### Finding the pressure that gives InCuO2 (R-3m) a chosen mean nearest-neighbour distance

For InCuO2 (R-3m), which pressure gives a mean nearest-neighbour distance of 1.883 Å, within 0.001 Å? We answer this with calculations in UPET, using PET-OMAD-S. A run may be requested at 0, 3, 6 and 9 GPa, but not at any other setting.

We begin at 0 GPa, which gives 1.912 Å. The value so far is too high. Since pressure usually brings the atoms closer together, the next setting to try is 3 GPa, which gives 1.902 Å. The last two points, joined by a straight line, reach the target at about 8.7 GPa. The closest available setting, 9 GPa, gives 1.883 Å. This is within the tolerance of the target, and the search is complete.